Which of 10 crystals of space group Fm-3m that contain chlorine has a minimum direct gap of 1.334 eV, within 0.090 eV? We answer this by calculating one candidate at a time with PBEsol in Quantum ESPRESSO.

The following table gives, for each candidate, the formation energy as found in earlier calculations.

| candidate | formation energy (eV/atom) |
|---|---|
| Rb2PtCl6 | -1.3193 |
| Cs2PdCl6 | -1.2927 |
| Cs3TlCl6 | -1.5393 |
| Cs2PtCl6 | -1.3572 |
| Cs2NaLaCl6 | -2.1993 |
| K2PtCl6 | -1.2912 |
| Li2TlBiCl6 | -1.0148 |
| Cs3GaCl6 | -1.7160 |
| Ba2NaClO6 | -1.3815 |
| K2TiCl6 | -1.8638 |

Previous results for crystals of space group Fm-3m that contain chlorine suggest a rule we can use here: a higher formation energy mostly comes with a smaller minimum direct gap. We pick candidates accordingly.

For Cs3TlCl6, the first candidate, the minimum direct gap is 2.708 eV. The value exceeds the target. A candidate with a higher formation energy is K2PtCl6 (-1.2912 eV/atom), and its result is 1.690 eV. We are above the target and go to a higher formation energy: the calculation for Li2TlBiCl6, with a formation energy of -1.0148 eV/atom, yields 1.415 eV. That meets the target of 1.334 eV, so the search stops with this crystal.